## Determination of the pressure that sets the volume per atom of HfTa2VO8 (C222)

This search looks for the pressure that gives HfTa2VO8 (C222) a volume per atom of 12.85 Å³, allowing 0.06 Å³. All runs are done in VASP with PBEsol. The settings at which a run can be performed are 0, 3, 6, 9 and 12 GPa, and no intermediate values are available.

Run 1 is made at 9 GPa. Result: 11.99 Å³. The current value is too low. Since pressure lowers the volume per atom, the next run moves to 3 GPa, which gives 12.58 Å³. Fitting a straight line to the last two results puts the target near 0.3 GPa. The run is made at 0 GPa, the nearest available setting, and gives 12.82 Å³. That lies within the tolerance, so no further run is needed. Total: three runs.